## Search over shear strain between [110] and [001] for a target mean nearest-neighbour distance of VO2 (P4_2/mnm)

The mean nearest-neighbour distance of VO2 (P4_2/mnm) should reach 1.9029 Å within 0.0005 Å. The shear strain between [110] and [001] is varied to find the point. Method: r2SCAN, program: the unnamed code. The available settings are 0, +1.12, +2.25 and +3.38 %. No others can be run.

The search starts at 0 %, which gives 1.9098 Å. Run one was at an extreme setting. The value was above the target. Only one direction is left to search. +2.25 % was tried next. Result: 1.9030 Å. The value is within the tolerance. The target was 1.9029 Å. Runs made: two runs.